**A search among sheets that contain selenium for a given work function**

The aim is to find, among 10 sheets that contain selenium, one whose work function is 5.11 eV within 0.05 eV. Candidates are done one at a time, with WC in SIESTA 5.4.2.

The table below gives the mean nearest-neighbour distance of each candidate, taken from earlier calculations.

| candidate | mean nearest-neighbour distance (Å) |
|---|---|
| TaVSe2S2 | 2.439 |
| TiSnSe4 | 2.605 |
| ReWSe4 | 2.544 |
| TaMoSe2S2 | 2.481 |
| HfTaSe2S2 | 2.523 |
| TaWSe4 | 2.588 |
| ZrSnSe4 | 2.708 |
| TaSe2 | 2.604 |
| TaMoSe4 | 2.571 |
| HfSnSe4 | 2.691 |

Among sheets that contain selenium, those with a larger mean nearest-neighbour distance mostly have a larger work function. Earlier results show this. The search uses it.

TiSnSe4 goes first and gives 5.87 eV.

This is above the target. A candidate with a smaller mean nearest-neighbour distance is needed, and TaMoSe2S2 (2.481 Å) is chosen. It gives 5.04 eV.

A straight line through the last two results reaches the target at a mean nearest-neighbour distance near 2.491 Å. The closest candidate still left is HfTaSe2S2 (2.523 Å), which gives 5.07 eV.

This crystal is the one sought. No further candidates need checking.